For AlInAsP (Pmm2), the lattice parameter b is to be brought to 4.0696 Å, within 0.0050 Å, by choosing the pressure. Calculations with PBEsol in VASP 6.6.1 at different settings settle the question. Calculations are available only at 0, 1.5, 3 and 6 GPa, so the answer has to be chosen from among these settings.

The search opens with a run at 0 GPa, which gives 4.0939 Å. As the value we have is too high, we use the fact that pressure usually shortens the lattice parameters to decide where to go next. This points to 3 GPa, for which the calculation gives 4.0434 Å.

A linear estimate based on the last two runs gives about 1.4 GPa. The nearest possible setting, 1.5 GPa, yields 4.0674 Å. The result agrees with 4.0696 Å to within the tolerance, and no further runs are needed.